At what biaxial strain in the (001) plane does the minimum direct gap of NbVZnCdO7 (P1) come to 3.250 eV, within 0.005 eV? I answered this with r2SCAN+rVV10 calculations in the unnamed plane-wave code. Before these calculations, the structures were relaxed using a different method, PBE. It should be said that runs could only be carried out at -3, -2, -1 and 0 %, and no intermediate settings were considered.

I started at 0 %, which gives 3.220 eV. The first run used the setting at one end of the available range, and the value it gave was too low. This meant that only the settings on one side of it were left to try, so the next run used -1 %, which gave 3.248 eV. The result is within the tolerance of the target, so the search finished after two runs.